Selection by maximum zone-centre phonon frequency without LO shift among crystals of space group F-43m

The 14 crystals of space group F-43m are searched for a maximum zone-centre phonon frequency without LO shift of 784 cm⁻¹, within 30 cm⁻¹, by calculating one candidate at a time with SevenNet-l3i5 in SevenNet.

The table gives the mean atomic mass, already known, for every candidate.

\begin{tabular}{lr}
\hline
candidate & mean atomic mass (u) \\
\hline
BaSrHfTiO6 & 54.7 \\
ZrSiO4 & 30.6 \\
AlCuWMo & 92.6 \\
KCaZrNbO6 & 35.9 \\
TiSiO4 & 23.3 \\
HfSiO4 & 45.1 \\
TaNb2W & 137.7 \\
CoCu2Au & 95.7 \\
Al5CuSe8 & 59.3 \\
GaW4Se8 & 110.5 \\
SrCrCdBiSe6 & 93.5 \\
GaNiCuAg & 75.0 \\
BaSrZrPbO6 & 61.9 \\
InCu2Au & 109.7 \\
\hline
\end{tabular}

For crystals of space group F-43m, earlier results link a higher mean atomic mass mostly to a lower maximum zone-centre phonon frequency without LO shift. The search uses this to choose candidates. For KCaZrNbO6, the first candidate, the maximum zone-centre phonon frequency without LO shift is 865 cm⁻¹. Too high. Next is HfSiO4, whose mean atomic mass is higher at 45.1 u, giving 1053 cm⁻¹. The result for HfSiO4 goes the wrong way, showing that mean atomic mass is not all that counts. The search continues. To bring the value down, GaNiCuAg with a higher mean atomic mass (75.0 u) is calculated next: 181 cm⁻¹. The last two results, joined by a straight line, reach the target at a mean atomic mass of about 54.3 u. Of the remaining crystals, BaSrHfTiO6 with 54.7 u is closest. It gives 788 cm⁻¹. With the result inside the tolerance of the target, this crystal is the one sought. The search took four runs.